At which biaxial strain in the (0001) plane does the minimum direct gap of ZnS (P6_3mc) come to 3.80 eV, within 0.01 eV? The following runs with GLLB-SC in GPAW settle this. The geometries used here come from an earlier relaxation with LDA. The available settings are 0, +0.5, +1 and +1.5 %. Calculations at any other setting cannot be requested.

The first run, at 0 %, gives 3.96 eV.
With the first result too high and the first setting already at the edge of the range, there is only one direction left to search. Running +0.5 % next gives 3.95 eV.
We moved in the right direction but are not there yet. Going further, to +1 %, gives 3.88 eV.
Fitting a straight line to the last two runs places the target at about +1.57 %. We take +1.5 %, the nearest available setting, which yields 3.80 eV.
The result is within the tolerance, which ends the search.